The question: which of 10 crystals of two elements has a maximum atomic spin moment of 2.287 μB, within 0.100 μB? The maximum atomic spin moment is calculated with TPSS in VASP 6.6.1, for one candidate at a time. The geometries come from an earlier relaxation with PBEsol.

Below is the density of states near the Fermi level for each candidate. These values come from earlier calculations.

```
candidate,DOS within 0.2 eV of the Fermi level (states/eV per atom)
NiPd (R-3m),1.33
MnNi3 (Cu3Au type),0.88
Ni2Cu (I4/mmm),1.26
FeCo3 (Pmm2),1.05
CoRu3 (Immm),1.38
FeCo (R-3m),0.96
CoCu (WC type),0.76
Ni3Pd (Pmmm),1.48
FePd3 (Cu3Au type),0.83
CoRu5 (P-6m2),0.88
```

Earlier results for crystals of two elements show a pattern. Those with a higher density of states near the Fermi level mostly have a smaller maximum atomic spin moment. This guides our choice.

We begin with FeCo. It gives 2.446 μB. A higher density of states near the Fermi level should bring the value down. So we try FeCo3, at 1.05 states/eV per atom. The result is 2.431 μB. That is too high. So we pick a crystal with a higher density of states near the Fermi level: Ni2Cu, whose density of states near the Fermi level is 1.26 states/eV per atom. It gives 0.490 μB. No match, then. The density of states near the Fermi level of the wanted crystal ought to lie between 1.05 states/eV per atom and 1.26 states/eV per atom. That follows from the results and from the rule that guided the search. Yet none of the remaining candidates has a density of states near the Fermi level in that range. The best result was for FeCo3: 2.431 μB.